## The biaxial strain in the (001) plane at which Na5CoSO2 (P4/mmm) reaches a target volume per atom

We look for the biaxial strain in the (001) plane at which the volume per atom of Na5CoSO2 (P4/mmm) reaches 19.136 Å³ within 0.020 Å³, and answer this with PBE calculations in VASP. Only the settings -1.5, -1, -0.5 and 0 % are open to calculation.

Our first run uses −1.5 % and returns 18.680 Å³. The value so far is too low. Since stretching a crystal usually gives it more volume, the next run moves to −1 %, which gives 18.825 Å³. A straight line through the two latest results crosses the target near +0.07 %. We therefore calculate at 0 %, the nearest setting, and get 19.123 Å³. The value falls within the tolerance, and the search concludes here.